# Finding the biaxial strain in the (10-10) plane that gives Zn5CdSeS5 (P3m1) its target strain normal to the plane

We want the biaxial strain in the (10-10) plane at which the strain normal to the plane of Zn5CdSeS5 (P3m1) comes to −0.678 %, give or take 0.100 %, and we are finding it with Stillinger-Weber in LAMMPS. Runs are only possible at -1.6, -0.8, +0.8 and +1.6 %.

We started at +1.6 % and got −1.459 %. So far the result is too low. Since a crystal that is stretched in a plane usually gets thinner across it, we moved to +0.8 % next, and that gave −0.742 %. With that inside the tolerance, we can stop. The search used two runs altogether.